Search among crystals that contain silicon for a crystal with a prescribed elastic constant C44

It was to be determined which of 11 crystals that contain silicon has an elastic constant C44 of 37.44 GPa within 2.00 GPa. Candidates were calculated one after the other using the chgnet package at the CHGNet 0.3.0 level. The candidates are listed below together with their mean nearest-neighbour distance, taken from earlier calculations.

| candidate | mean nearest-neighbour distance (Å) |
|---|---|
| TaSi2 (P6_222) | 2.5791 |
| ZnSiN2 (P3m1) | 1.7971 |
| TiZn4SiO8 (F-43m) | 1.8582 |
| NiSi (P4/mmm) | 2.4602 |
| SiC (zinc blende) | 1.8957 |
| WSi2 (P6_222) | 2.5583 |
| RuSi (P2_13) | 2.3997 |
| FeSi (P2_13) | 2.3404 |
| WSi2 (P6_422) | 2.5594 |
| Mg2Si (antifluorite) | 2.7550 |
| CsRbSiF6 (F-43m) | 2.0433 |

For crystals that contain silicon, it was found earlier that the elastic constant C44 is mostly lower where the mean nearest-neighbour distance is larger. This trend is used in selecting candidates. The calculations began with TiZn4SiO8, whose elastic constant C44 came out as 60.54 GPa. The value exceeds the target. Accordingly, FeSi, whose mean nearest-neighbour distance is larger at 2.3404 Å, was calculated next and yielded 38.75 GPa. The target of 37.44 GPa is thus met within the tolerance, and the search is concluded after two runs.